We look for an elastic constant C11 of 90.12 GPa, within 10.00 GPa, among 12 crystals of three elements. Each candidate is calculated separately. The method is SevenNet-0, the program SevenNet. The table shows the volume per atom for each candidate. These values come from earlier calculations.

```
candidate  structure  volume per atom (Å³)
MnAlSi        P4/nmm                13.895
NaBiO2          R-3m                15.575
NaInSe        P4/mmm                33.050
HfSi5C6         P3m1                11.301
ZrTaC            R3m                15.423
Fe8CoNi3       P-3m1                10.393
Zn5CuO6         P3m1                12.298
Mg3GaN         Pm-3m                16.411
Sr2Ir3O8        R-3m                14.418
Ca3SnO         Pm-3m                22.708
AlWN2           P3m1                11.634
TaCo6Ge6      P6/mmm                13.065
```

For crystals of three elements, earlier results link volume per atom and elastic constant C11. Where the volume per atom is larger, the elastic constant C11 is mostly lower. This helps us pick candidates. The first candidate is Fe8CoNi3. Its elastic constant C11 comes out as 388.36 GPa. The result is too high. A crystal with a larger volume per atom should help. We choose Ca3SnO, at 22.708 Å³, and get 87.42 GPa. So this is the crystal we were looking for.